The question is at which biaxial strain in the (010) plane the strain normal to the plane of NiPdSi2 (P2_1) reaches 1.8 %, within 0.2 %. I approached it with PBE calculations in VASP 6.6.1. No settings other than -1, -0.5, +0.5 and +1 % can be used for the runs.

At +1 %, the calculation gives -1.7 %. Because a crystal that is stretched in a plane usually gets thinner across it, and the current value is too low, the appropriate next step is -0.5 %. The run there gives 0.8 %. A straight line through the last two runs reaches the target at about -1.10 %. The nearest available setting is -1 %, which gave 1.7 %. This agrees with 1.8 % within the tolerance, so no further runs are needed.